Finding a target minimum direct gap among crystals of space group P4mm

The task is to find, among 10 crystals of space group P4mm, one whose minimum direct gap is 1.53 eV within 0.05 eV. The minimum direct gap comes from LDA calculations in CP2K 2026.2, run for one candidate at a time.

Earlier calculations give the mean nearest-neighbour distance for every candidate, listed below.

| candidate | mean nearest-neighbour distance (Å) |
|---|---|
| CaZrI2O2 | 2.4895 |
| Zn4Te3Se | 2.6083 |
| Rb2Ca2SbAs | 3.1473 |
| ZrTiPb2O6 | 2.0453 |
| MgZrO3 | 2.0070 |
| ZrTiGe2O6 | 1.9633 |
| ZrTiSn2O6 | 2.0141 |
| CdSnO2 | 2.1784 |
| SnPbO3 | 2.0989 |
| ZnSn5O6 | 2.1491 |

The choice follows a trend seen in earlier results for crystals of space group P4mm: those with a larger mean nearest-neighbour distance mostly have a smaller minimum direct gap.

The first candidate is MgZrO3, with a minimum direct gap of 2.27 eV.

The result is above the target, so I moved to a crystal with a larger mean nearest-neighbour distance, namely CaZrI2O2 at 2.4895 Å. It gives 2.18 eV.

To bring the value down, the next candidate has a larger mean nearest-neighbour distance: Rb2Ca2SbAs (3.1473 Å). The result is 1.55 eV.

This is close enough to 1.53 eV, and the search ends here after three runs.